The task: find, among 13 crystals that contain oxygen, a crystal whose band gap is 4.0 eV within 0.2 eV. We run r2SCAN+D3(BJ) in GPAW 26.7.0, one candidate at a time. The crystal structures were relaxed beforehand with HSE06, a different method from the one used here. This table gives the known mean atomic mass for every candidate.

| candidate | structure | mean atomic mass (u) |
|---|---|---|
| SiO2 | I4_1/amd | 20 |
| LaLuAl2O6 | P-3m1 | 46 |
| SiO2 | rutile | 20 |
| SiO2 | C2/m | 20 |
| Ba2BiSbO6 | R-3 | 70 |
| Ca2SiGeO6 | Fm-3m | 28 |
| CaSiO3 | cubic perovskite | 23 |
| SrCaO2 | R-3m | 40 |
| CaGeO3 | cubic perovskite | 32 |
| Ge2Bi2O7 | Fd-3m | 61 |
| SiO2 | fluorite | 20 |
| AsNO | I2_12_12_1 | 35 |
| PNO | I2_12_12_1 | 20 |

For crystals that contain oxygen, earlier results point to a pattern: when the mean atomic mass is higher, the band gap is mostly smaller. We choose candidates with that in mind. The first calculation, for SiO2 (rutile), gives a band gap of 6.8 eV. Above the target, so a higher mean atomic mass is next: LaLuAl2O6 with 46 u. Result: 4.0 eV. That is close enough to 4.0 eV. This crystal is the answer, and the search took two runs.